Candidates among films that contain phosphorus with a prescribed ionisation energy

To find a crystal with an ionisation energy of 5.388 eV (tolerance 0.060 eV) among 13 films that contain phosphorus, we calculated candidates individually with PBE in VASP 6.6.1.

The band gap of each candidate, known from earlier calculations, is listed in the following table.

| candidate | crystal structure | film | band gap (eV) |
|---|---|---|---|
| Ga4As3P(11-20) | R3m | 10.1 Å | 0.88 |
| BaYbPBr(11-20) | R3m | 8.9 Å | 1.20 |
| Al5P3N2(11-20) | R3m | 7.2 Å | 1.60 |
| LiZnP(110) | – | 14 Å, Li at the surface | 1.13 |
| Al2GaP3(010) | Imm2 | 11.7 Å | 1.31 |
| GaInAsP(11-20) | P3m1 | 4.1 Å | 1.89 |
| Al4AsP3(11-20) | R3m | 5.9 Å | 0.38 |
| Al2GaIn2P5(010) | Cm | 4.0 Å | 2.02 |
| Al3Ga2As3P2(100) | Imm2 | 8.0 Å | 1.23 |
| Ga5Sb2As2P(100) | Imm2 | 6.3 Å | 0.34 |
| Al3BP4(010) | Cm | 9.3 Å | 1.48 |
| Al2SbP(11-20) | R3m | 4.1 Å | 1.87 |
| Al2InP3(010) | Imm2 | 12.0 Å | 1.12 |

Among films that contain phosphorus, a larger band gap has mostly gone with a higher ionisation energy in earlier results. The search was guided by this relation.

Starting with Al2GaP3(010), we obtain an ionisation energy of 5.551 eV.

Next, BaYbPBr(11-20) was chosen for its smaller band gap of 1.20 eV, since the previous value was too high. It yields 3.405 eV.

Assuming a linear relation between the last two points, the target corresponds to a band gap of roughly 1.30 eV. Among the candidates left, Al3Ga2As3P2(100) is closest at 1.23 eV, and it yields 5.350 eV.

The search among crystals stopped here, with the sought crystal identified after three runs.